Among 12 crystals that contain potassium, the search is for one with a band gap of 2.94 eV within 0.30 eV, using r2SCAN calculations in GPAW 26.7.0, one candidate at a time. The crystal structures had been relaxed with LDA before these calculations.

Known in advance, the mean atomic mass of the candidates is shown below.

| candidate | mean atomic mass (u) |
|---|---|
| K2O (antifluorite) | 31 |
| KLaZr2O6 (I-42m) | 46 |
| KMo3S3 (P6_3/m) | 60 |
| KHF2 (I4/mcm) | 20 |
| K2SnBiAsS6 (P3) | 61 |
| RbKIBr (R3m) | 83 |
| CsKO (half-Heusler) | 63 |
| K5AuAsP (P6_3mc) | 62 |
| K2Se (antifluorite) | 52 |
| K2SnAs2S6 (P-3) | 49 |
| CsKH2F4 (I422) | 31 |
| K2S (antifluorite) | 37 |

Guiding the choice is a trend seen in earlier results for crystals that contain potassium, where a higher mean atomic mass mostly goes with a smaller band gap. The first candidate is K2SnBiAsS6, with a band gap of 1.73 eV. With the result too low, K2Se is chosen for its lower mean atomic mass of 52 u. It yields 2.74 eV. Thus the crystal being looked for is found after two runs.